We determine the biaxial strain in the (001) plane for which the strain normal to the plane of TiSi2C3 (I-4m2) equals 1.66 % within 0.20 %, and we do so by running PBE calculations in the unnamed code. We can only run the calculations at -2, -1, +1 and +2 %.

At +2 %, our first run yields −1.67 %. The current value is too low, and a crystal that is stretched in a plane usually gets thinner across it. The next setting is therefore +1 %. It returns −0.82 %. We fit a straight line to the last two runs and find the target at roughly −1.9 %. Running at −2 %, the nearest available setting, gives 1.57 %. The result falls within the tolerance, so no further run is needed.